## Target band gap within crystals of space group C2/m that contain oxygen

This search covers 13 crystals of space group C2/m that contain oxygen. It seeks a band gap of 1.5 eV (tolerance 0.2 eV) and calculates it with SCAN in VASP for one candidate at a time. All crystal structures had first been relaxed with PBEsol. The candidates and their known mean atomic masses:

```
candidate   mean atomic mass (u)
VO2                           28
Ga2InCu3O6                    45
Y2Si2O7                       31
Si3GeO8                       24
ScAlO3                        24
ScGaO3                        33
La2AlFeO6                     46
TiFeBi2O6                     62
Mg4ZnO5                       24
FeNiO2                        37
LaTaSn2O6                     65
Nb3VO8                        38
ScInO3                        42
```

Earlier results for crystals of space group C2/m that contain oxygen show that those with a higher mean atomic mass mostly have a smaller band gap. This guides the choice here. Calculated first, ScInO3 has a band gap of 3.5 eV. Too high. Next comes TiFeBi2O6, with a higher mean atomic mass of 62 u, giving 0.0 eV. Too low, so next is La2AlFeO6, with its lower mean atomic mass (46 u). It comes out at 1.5 eV. This crystal is the one looked for, found after three runs.